Here, 13 crystals that contain lead are candidates, and the task is to find one whose mean nearest-neighbour distance is 2.1625 Å, within 0.0400 Å. Mean nearest-neighbour distance is calculated for each in turn with PBEsol in VASP.

Each candidate's mean atomic mass is known beforehand and shown in the table below.

```
candidate      structure  mean atomic mass (u)
GePb4C3             Amm2                   117
Zr3In2Pb3N2        P-4m2                   115
Cd3PbSe4            Amm2                   108
Pb5TeSe4            R-3m                   148
BaHf2PbO6           Pmm2                    80
Ti2SiPb3O9        P4/mmm                    59
Ca2Sn5Pb            Pmmm                   110
SnPb                P2/c                   163
Sr2HfPbO6           Amm2                    66
Pb4Se3S           P4/mmm                   137
CdPbS2             P-4m2                    96
Li4Ti2SiPbO10      P-4m2                    29
Mg8Ge3Pb           Pm-3m                    52
```

Among crystals that contain lead, a higher mean atomic mass has mostly gone with a larger mean nearest-neighbour distance in earlier results. The search uses this as a guide.

1. The first candidate is Zr3In2Pb3N2, with a mean nearest-neighbour distance of 2.4769 Å.
2. Since the result is too high, BaHf2PbO6 is chosen for its lower mean atomic mass (80 u). It gives 2.1804 Å.

This is within the tolerance of the target, so this crystal is the one sought.